Among 11 crystals that contain mercury, we seek one with a density of 8.34 g/cm³ (within 0.10 g/cm³). Candidates are calculated singly, with PET-MAD-S 1.6 in UPET, until one meets this. For each candidate we already know the mean atomic mass, as listed below.

| candidate | structure | mean atomic mass (u) |
|---|---|---|
| MgCdHgS3 | P3m1 | 72 |
| Cd4HgTe5 | P3m1 | 129 |
| Hg2PF | R3m | 113 |
| MgCdHg2Te4 | Pmm2 | 131 |
| ZnHg2Pb3Te6 | P3m1 | 154 |
| K2HgAs | P6_3/mmc | 88 |
| MgZnCdHgSe4 | Aem2 | 90 |
| BaHgBi | P-6m2 | 182 |
| HgZnTe2 | P-4m2 | 130 |
| ZrCuHg2 | F-43m | 139 |
| HgCN2 | R-3m | 60 |

Earlier results for crystals that contain mercury show that those with a higher mean atomic mass mostly have a higher density. This guides the choice of the next candidate.

1. We start with K2HgAs. Its density is 4.66 g/cm³.
2. Since the value falls short of the target, the next candidate should have a higher mean atomic mass. This is ZnHg2Pb3Te6, at 154 u, which yields 6.48 g/cm³.
3. That is too low, so the next candidate is a crystal with a higher mean atomic mass: BaHgBi, whose mean atomic mass is 182 u. It gives 8.37 g/cm³.

Since this agrees with 8.34 g/cm³, the crystal sought has been found, after three runs.